# Matching a chosen surface energy among films with (110) faces: a worked exercise

Our target is a surface energy of 1.3 J/m², with a tolerance of 0.1 J/m². The candidates are 13 films with (110) faces. We compute their surface energies one by one with r2SCAN in GPAW 26.7.0.

Earlier calculations give the mean nearest-neighbour distance of each candidate. The table below lists these values.

| candidate | crystal structure | film | mean nearest-neighbour distance (Å) |
|---|---|---|---|
| HfO2(110) | P4_2/mnm | 3.5 Å | 2.046 |
| YN(110) | rock salt | 5.1 Å | 2.366 |
| GaAs(110) | zinc blende | 10.0 Å | 2.443 |
| NaI(110) | rock salt | 11.3 Å | 3.154 |
| RuGe(110) | CsCl type | 12.7 Å | 2.553 |
| CuBr(110) | zinc blende | 8.1 Å | 2.389 |
| TlCuSe2(110) | I-42d | 4.1 Å | 2.404 |
| BN(110) | zinc blende | 7.7 Å | 1.509 |
| BSb(110) | zinc blende | 9.2 Å | 2.232 |
| Si2GeC(110) | I-42d | 3.5 Å | 1.925 |
| BeSiAs2(110) | I-42d | 7.5 Å | 2.255 |
| LiMgAs(110) | half-Heusler | 8.8 Å | 2.610 |
| TaP(110) | I4_1md | 4.7 Å | 2.484 |

For films with (110) faces, earlier results link the mean nearest-neighbour distance to the surface energy. A larger mean nearest-neighbour distance mostly comes with a lower surface energy. The search follows this trend.

The search begins with LiMgAs(110), which gives 0.7 J/m².

We are below the target. We therefore move to a smaller mean nearest-neighbour distance. The candidate YN(110) has 2.366 Å and gives 2.8 J/m².

A straight line through the last two results puts the target at a mean nearest-neighbour distance of about 2.540 Å. Of the remaining crystals, RuGe(110) comes nearest, with 2.553 Å. It gives 1.4 J/m².

The result agrees with the target 1.3 J/m² within the tolerance. The search ends with this crystal after three runs.